The minimum direct gap of ZnH2O2 (P-3m1) is to be brought to 4.309 eV, within 0.005 eV, by choosing the number of layers. HSE06@PBE calculations in GPAW 26.7.0 are used. All structures were first relaxed with r2SCAN+D3(BJ). The values were then calculated on these structures. The possible settings are 1, 2, 3 and 4 layers. Values between them were not calculated.

At 1 layer, the first result is 4.201 eV. A result that is too low at an extreme setting leaves settings on one side only. The search therefore continued with 3 layers. This run gave 4.295 eV. The last run came closer without reaching the target. The search continues to 4 layers. This yields 4.309 eV. This is within the tolerance, and the search ended.

The following table summarizes the runs. Their order is the order in which they were made.

| layers | minimum direct gap (eV) |
|---|---|
| 1 | 4.201 |
| 3 | 4.295 |
| 4 | 4.309 |